We want the biaxial strain in the (0001) plane at which Si (R-3) has a maximum zone-centre phonon frequency without LO shift of 457.58 cm⁻¹. A tolerance of 2.00 cm⁻¹ is allowed. The runs use PBE in VASP 6.6.1. Runs are possible only at -2, -1, 0, +1 and +2 %.

Starting at 0 % gives 468.80 cm⁻¹.
Too high. With one point the direction is unclear. A second run at +2 % gives 444.41 cm⁻¹.
Draw a straight line through the last two points. It hits the target near +0.9 %. The next run is at +1 % and gives 456.38 cm⁻¹.
Close enough. The search stops after three runs.